Finding the biaxial strain in the (001) plane that sets the volume per atom of Ti2N (rutile)

We seek the biaxial strain in the (001) plane that brings the volume per atom of Ti2N (rutile) to 12.31 Å³. The tolerance is 0.03 Å³. Calculations use MACE-MPA-0 in MACE. Calculations are available only at 0, +1.2, +2.4 and +3.6 %.

The first run, at +1.2 %, gives 12.52 Å³. So far the value is too high. The next setting is 0 %, chosen because stretching a crystal usually gives it more volume. It gives 12.31 Å³. The tolerance is met, and the search ends here.